**Control of the volume per atom of Ta3NbN4O4 (Cm) through the biaxial strain in the (100) plane**

The aim was a volume per atom of 13.35 Å³ for Ta3NbN4O4 (Cm), within 0.02 Å³, by varying the biaxial strain in the (100) plane. Calculations used PBE in VASP. Only -3, -2, -1 and 0 % are available as settings for the runs.

Starting at 0 %, we obtain 13.73 Å³. The current result is too high. Because stretching a crystal usually gives it more volume, the search moved to -2 %, which gave 13.48 Å³. A straight line through the last two runs points to about -3.0 %. The run at -3 %, the nearest setting, gives 13.36 Å³. This is within the tolerance, and the search ends.

All runs described above are collected in the following table, in order.

| strain (%) | volume per atom (Å³) |
|---|---|
| 0 | 13.73 |
| -2 | 13.48 |
| -3 | 13.36 |